# Adjusting biaxial strain in the (010) plane to reach a target density for MgZnO2 (Cm)

At which biaxial strain in the (010) plane does the density of MgZnO2 (Cm) reach 4.26 g/cm³, within 0.01 g/cm³? I answer this with LDA calculations in CP2K. Only the following settings can be used for a run: -1, 0, +1 and +2 %.

Starting at 0 %, I get 4.34 g/cm³. At this point the result was too high. It is known that stretching a crystal usually lowers its density, so the next run used +1 % and gave 4.30 g/cm³. A straight line through the last two runs reaches the target at about +2.0 %. The nearest available setting is +2 %, which gives 4.26 g/cm³. That is within the tolerance, so the search stops here.